### Finding the share of Si replaced by Sn at which SiC (zinc blende) reaches a target mean nearest-neighbour distance

At what share of Si replaced by Sn is the mean nearest-neighbour distance of SiC (zinc blende) 1.947 Å, to within 0.020 Å? We find out with PBE calculations in GPAW 26.7.0. Runs are possible only at 0, 25, 50, 75 and 100 %.

The first try uses 50 % and yields 1.997 Å. This exceeds the target, but one result cannot say which way to move. A second run at 100 % gives 2.200 Å. The value moved away from the target. We turn around and try 0 %, which gives 1.900 Å. The linear estimate from the last two runs is about 16 %. We run at 25 %, the closest available setting, and get 1.953 Å. The result is close enough to the target of 1.947 Å. The search stops here.